Matching a prescribed work function within a set of films that contain tantalum

The question is which of 12 films that contain tantalum has a work function of 4.239 eV, within 0.030 eV. I calculate the work function for one candidate at a time with PBE in GPAW 26.7.0. From earlier calculations I already have the mean nearest-neighbour distance for every candidate:

| candidate | crystal structure | film | mean nearest-neighbour distance (Å) |
|---|---|---|---|
| TaInS2(11-20) | P-6m2 | 8.3 Å | 2.5500 |
| Ta3Si4Ge2(001) | C222 | 6.7 Å | 2.6155 |
| Ta3NbC4(110) | P4/mmm | 9.0 Å | 2.1413 |
| TaNbGa6(010) | C2/m | 7.7 Å | 2.6484 |
| TaAl8Ag4(001) | – | 8 Å, Ag at the surface | 2.6994 |
| TaNbP2(010) | Imm2 | 10.0 Å | 2.4814 |
| Ta2AsP(010) | Imm2 | 8.5 Å | 2.5370 |
| TaWMo(11-20) | P3m1 | 6.8 Å | 2.7144 |
| TaFeN2(11-20) | P-6m2 | 5.9 Å | 1.9662 |
| TaV4(110) | C2/m | 4.1 Å | 2.3383 |
| Ta2CoMo(110) | Heusler | 4.5 Å | 2.5249 |
| TaW(010) | Cmmm | 18.5 Å | 2.7694 |

In earlier results for films that contain tantalum, the ones with a larger mean nearest-neighbour distance have mostly shown a larger work function. This guides which candidate I try next.

I begin with Ta3NbC4(110) and obtain a work function of 3.557 eV. Too low. The next candidate has a larger mean nearest-neighbour distance: Ta3Si4Ge2(001) (2.6155 Å). The result is 4.243 eV. With this crystal the target is met, and I end the search after two runs.